Selection among crystals that contain iron by transverse speed of sound

Problem: from 10 crystals that contain iron, find a crystal with a transverse speed of sound of 3.664 km/s (tolerance 0.030 km/s). The transverse speed of sound is computed with MACE-MPA-0 in MACE 0.3.16 for one candidate at a time. Earlier calculations give the following values of mean nearest-neighbour distance for the candidates.

| candidate | structure | mean nearest-neighbour distance (Å) |
|---|---|---|
| Mn2FeNi | P4/mmm | 2.49 |
| Fe2Ni3 | R-3m | 2.52 |
| Fe2Co3Ni3 | P-4m2 | 2.50 |
| MnFeCo3Pd3 | P2/m | 2.60 |
| MnFeNi5Pd | P4/mmm | 2.51 |
| FeCo2Ni4Cu | Pmm2 | 2.49 |
| FeMoB2 | Pmc2_1 | 1.98 |
| Mn2FeCo5 | I4/mmm | 2.47 |
| Fe2Co21B6 | Fm-3m | 2.11 |
| FeGe2 | P4/mmm | 2.47 |

For crystals that contain iron, earlier results suggest that a larger mean nearest-neighbour distance usually comes with a lower transverse speed of sound, so the choice follows that trend.

The calculation for FeCo2Ni4Cu, the first candidate, gives a transverse speed of sound of 3.275 km/s.

The last value is too low. Choosing a smaller mean nearest-neighbour distance leads to FeGe2, with a mean nearest-neighbour distance of 2.47 Å, which gives 2.878 km/s.

The rule of thumb fails for FeGe2, whose result moved away from the target. The mean nearest-neighbour distance is a guide, not a complete description, and further candidates are needed. Since the value falls short of the target, we turn to a crystal with a smaller mean nearest-neighbour distance, Fe2Co21B6 (2.11 Å). Its result is 3.650 km/s.

Its result lies within the tolerance, so this is the crystal that was looked for.